The search concerns Ni8Si5Ge3 (Pm): which biaxial strain in the (001) plane gives a density of 6.81 g/cm³, within 0.01 g/cm³? It is carried out with PET-OMat-S in UPET. Only the settings -2.25, -1.5, -0.75 and 0 % can be used for runs.

A first run at −2.25 % gives 6.89 g/cm³. So far the result is too high. It is known that stretching a crystal usually lowers its density. The next setting was therefore −1.5 %, which gave 6.85 g/cm³. The last two runs, joined by a straight line, point to about −0.75 %. At −0.75 %, the nearest available, 6.81 g/cm³ is obtained. With this, the target of 6.81 g/cm³ is matched within the tolerance. The search ends here.